**Thickness of a film with (001) faces required for a target work function in VB (Cmcm)**

Calculations with PBE in CP2K were used to find the thickness of a film with (001) faces at which the work function of VB (Cmcm) came to 4.07 eV, to within 0.01 eV. Runs were available for 4.5, 5.9, 7.4 and 8.9 Å, and only for these.

Starting at 4.5 Å, the calculation returned 4.24 eV. Next came 7.4 Å, which gave 4.05 eV. It was chosen because the first run, made at an extreme setting, had given a value that was too high, leaving settings on one side only. The runs at 4.5 Å and 7.4 Å fell on opposite sides of the target. A run at 5.9 Å, in between, gave 4.08 eV. The search ended here, since the result was within the tolerance.